## Search over strain along [0001] under uniaxial stress for a chosen band gap of ScAl2InO6 (R3)

Target: a band gap of 3.28 eV for ScAl2InO6 (R3), within 0.02 eV. Calculations with PBE in VASP search over strain along [0001] under uniaxial stress. Runs can be made at -4.5, -3, -1.5 and 0 % and at no other settings.

A first calculation at 0 % yields 3.35 eV. The first run used the extreme setting and gave a value that is too high, so only settings on one side remain. The next is -3 %, which gives 3.15 eV. A linear estimate from the last two runs puts the target near -1.1 %. The closest setting, -1.5 %, yields 3.29 eV. That is close enough to 3.28 eV, within tolerance, so no further run is made.